The search covers 9 films with (110) faces. Target: an electron affinity of 1.683 eV, within 0.100 eV. Each candidate is calculated in turn, with HSE06 in VASP 6.6.1. All crystal structures come from an earlier relaxation with PBE. Earlier calculations give the band gap of each candidate:

| candidate | crystal structure | film | band gap (eV) |
|---|---|---|---|
| InSb(110) | zinc blende | 14.1 Å | 0.966 |
| ZnTe(110) | zinc blende | 10.9 Å | 2.498 |
| CsH(110) | CsCl type | 21.8 Å | 2.689 |
| ZrO2(110) | I4_1/amd | 7.1 Å | 4.789 |
| KCl(110) | rock salt | 15.8 Å | 5.548 |
| AlCuTe2(110) | I-42d | 10.8 Å | 1.691 |
| BAs(110) | zinc blende | 20.4 Å | 1.038 |
| SiO2(110) | rutile | 12.0 Å | 5.632 |
| AlSb(110) | zinc blende | 19.8 Å | 1.324 |

The choice is guided by earlier results for films with (110) faces. There, a larger band gap usually means a smaller electron affinity.

ZnTe(110) is calculated first. It gives 3.225 eV.

The result is too high. Next is KCl(110), with a larger band gap (5.548 eV). It gives 1.217 eV.

A straight line through the last two results points to a band gap of roughly 4.840 eV. Among those left, ZrO2(110) is nearest with 4.789 eV. Its result is 2.166 eV.

The target of 1.683 eV was not reached. The results point to a band gap between 4.789 eV and 5.548 eV for the wanted crystal. This follows from the rule that guided the search. No untried candidate has a band gap in that window. The best result was 1.217 eV, for KCl(110).